# Which biaxial strain in the (0001) plane gives Al2SeS (P3m1) the right band gap

We want to find the biaxial strain in the (0001) plane at which Al2SeS (P3m1) has a band gap of 1.02 eV, give or take 0.01 eV. To get there, we run PBE+D3(BJ) in VASP. Keep in mind that the choices are 0, +1.5, +3 and +4.5 %. We can't do a run at any other setting.

We start at 0 % and get 1.21 eV.
Here the first run already used the outermost setting and landed too high. With only one side left to try, we take +3 %, and the result is 1.03 eV.
That lands inside the tolerance around the target of 1.02 eV, so we stop.